Finding the strain along [001] under uniaxial stress that gives BaCu2O2 (I4_1/amd) the wanted mean nearest-neighbour distance

At which strain along [001] under uniaxial stress does the mean nearest-neighbour distance of BaCu2O2 (I4_1/amd) come to 1.986 Å, within 0.001 Å? We answer this with calculations using PBEsol in VASP. The settings available for the runs were 0, +1, +2 and +3 %, and no others.

The first run, at 0 %, gives 1.978 Å.

The value so far is too low. Since stretching a crystal usually moves its atoms apart, the next setting should lie on the side that corrects this, so we try +1 %, which gives 1.986 Å.

That is close enough to the target of 1.986 Å, and the search stops after two runs.